The question here is which of 11 crystals of space group P4/mmm reaches a mean nearest-neighbour distance of 2.936 Å, give or take 0.030 Å. We calculated the mean nearest-neighbour distance one candidate at a time, using PBEsol in GPAW.

We already have the mean atomic mass for all candidates. It is given in the following table.

```
candidate  mean atomic mass (u)
SrCaH4                     22.0
NbW3                      161.1
TaVP2                      73.5
TiAl5Ir                    53.6
YTiAl2O6                   28.7
In2TeS                     97.3
YTi2S4I                    55.0
NaLaHf2O6                  61.5
Ti6AlGaC2                  40.8
BaPd2Bi2                  153.6
Sr2FeSnO6                  44.6
```

For crystals of space group P4/mmm, a higher mean atomic mass usually goes along with a larger mean nearest-neighbour distance, based on earlier results. This helped us choose the next candidate. The first candidate is Ti6AlGaC2, and its mean nearest-neighbour distance comes out as 2.236 Å. Since this is too low, the next candidate should have a higher mean atomic mass. We chose BaPd2Bi2 (153.6 u) and got 2.947 Å. This crystal fits the target of 2.936 Å, and the search ends after two runs.